**YMn6Ge2Sn4 (P6/mmm): finding the right share of Sn replaced by Si for a target Debye temperature**

Here's the question. At what share of Sn replaced by Si does the Debye temperature of YMn6Ge2Sn4 (P6/mmm) reach 402.07 K, within 5.00 K? We answer it with MACE-MPA-0 calculations in MACE 0.3.16. Runs are possible at 25, 50, 75 and 100 %. That's the full list.

First run: 100 %. Result: 496.48 K. The first run used the extreme setting. Its value came out too high. That leaves one direction. We try 50 % and get 438.64 K. The straight line through the last two results reaches the target near 18 %. So next is 25 %, the closest we have. That gives 402.72 K. That is inside the tolerance. We end the search after three runs.